Which of 9 crystals that contain phosphorus has a Young's modulus of 89.97 GPa, within 8.00 GPa? We calculate the Young's modulus with MACE-MPA-0 in MACE, one candidate after another.

The table below collects the volume per atom of every candidate from earlier calculations.

\begin{tabular}{lrr}
\hline
candidate & structure & volume per atom (Å³) \\
\hline
Zr2Ru2AsP & P-6 & 16.024 \\
MnRuP2 & Pmn2\_1 & 12.471 \\
AlGaTlP3 & P3m1 & 22.898 \\
HfMoP2 & P-3m1 & 15.658 \\
NaLiFe2P2 & P4mm & 15.144 \\
AlIn2P2N & Pm & 19.987 \\
MnCoP & P-62m & 11.210 \\
Mn3Cu3SbP2 & P-6 & 14.243 \\
Al2Ga2Sb3P & R3m & 27.586 \\
\hline
\end{tabular}

Among crystals that contain phosphorus, a larger volume per atom mostly goes with a lower Young's modulus, according to earlier results. The search uses this to pick the next candidate. The search starts at Zr2Ru2AsP, whose Young's modulus is 236.58 GPa. We continue with AlGaTlP3, whose volume per atom is larger at 22.898 Å³, because the last result is too high. This yields 78.43 GPa. The result is too low. A smaller volume per atom points to AlIn2P2N, with 19.987 Å³, and the calculation gives 82.67 GPa. This crystal is the one the search looks for, so it ends here.